### Dependence of the minimum direct gap of TeO3 (R-3c) on pressure

At what pressure does the minimum direct gap of TeO3 (R-3c) reach 3.05 eV within 0.04 eV? Runs with G0W0@PBE in VASP 6.6.1 settle this. All structures were first relaxed with PBE and then used for these calculations. Calculations are available only at 0, 5, 10 and 15 GPa, so the answer must be chosen from these settings.

Starting at 0 GPa gives 2.47 eV.
The value from the first run, made at a limiting setting, falls below the target. The search therefore continues on the only side left, where 5 GPa gives 2.80 eV.
A linear estimate places the target at about 8.8 GPa. At 10 GPa, the nearest available setting, the result is 3.06 eV.
This agrees with the target of 3.05 eV within the tolerance, so the search ends after three runs.

All runs discussed so far are collected in the following table in chronological order.

```
pressure (GPa)  minimum direct gap (eV)
0                                  2.47
5                                  2.80
10                                 3.06
```